Locating a target volume per atom for Co3Ni3Pt2 (Pm) by scanning the strain along [010] under uniaxial stress

For Co3Ni3Pt2 (Pm), the strain along [010] under uniaxial stress giving a volume per atom of 12.422 Å³ within 0.006 Å³ is sought through SevenNet-0 calculations in SevenNet. The accessible settings are limited to 0, +1.5, +3 and +4.5 %.

We start at 0 % and obtain 12.373 Å³. Physical reasoning sets the next step: stretching a crystal usually gives it more volume. As the value is too low, the search continues at +3 % and obtains 12.459 Å³. Next comes +1.5 %, the setting closest to the linear estimate of about +1.7 %. It gives 12.419 Å³. This value is within the tolerance, and the search stops here after three runs.